To find which of 12 films that contain zinc reaches a surface energy of 0.676 J/m² (within 0.020 J/m²), I ran PET-OMat-S+D3(BJ) in UPET on one candidate after another.

From earlier calculations I already had the mean nearest-neighbour distance of each candidate:

```
candidate,crystal structure,film,mean nearest-neighbour distance (Å)
ZnTe(11-20),wurtzite,6.4 Å,2.602
Zn3CdS4(11-20),P3m1,5.9 Å,2.315
Zn2HgTe3(11-20),P3m1,4.4 Å,2.624
MgZn2S3(11-20),R3m,5.8 Å,2.304
ZnHgO2(11-20),P3m1,5.0 Å,1.938
ZnO(10-10),wurtzite,5.6 Å,1.894
ZnHg4Te5(100),Imm2,4.5 Å,2.708
Zn2SeS(10-10),P6_3mc,10.3 Å,2.318
ZnCd3Te2Se2(11-20),P3m1,4.4 Å,2.598
ZnSe(110),zinc blende,12.0 Å,2.421
Zn4CdSe5(100),I-4m2,4.0 Å,2.414
LaZnSbO(100),P4/nmm,4.2 Å,2.443
```

Earlier results for films that contain zinc suggest that the surface energy is mostly lower when the mean nearest-neighbour distance is larger. That guided my choice.

The first run, on ZnTe(11-20), gives 0.425 J/m². The value is too low, so Zn3CdS4(11-20) is tried next for its smaller mean nearest-neighbour distance of 2.315 Å. It gives 0.610 J/m². A linear estimate from the last two results gives a mean nearest-neighbour distance of roughly 2.213 Å, so I went with MgZn2S3(11-20) (2.304 Å), the closest left, and got 0.685 J/m². So this crystal is the answer, after three runs.